Goal: a volume per atom of 23.10 Å³ (within 0.03 Å³) for Zn3Cd2Se2S3 (R3m), to be reached by adjusting the strain along [0001] under uniaxial stress. All runs used Stillinger-Weber in LAMMPS 22 Jul 2025. Runs were possible only at -3, -1.5, 0, +1.5 and +3 %.

Run 1 was made at 0 % and gave 22.93 Å³.

Result too low. Because stretching a crystal usually gives it more volume, the search moved to +1.5 %, which returned 23.09 Å³.

This result was close enough to the target of 23.10 Å³, within the tolerance, and the search was finished.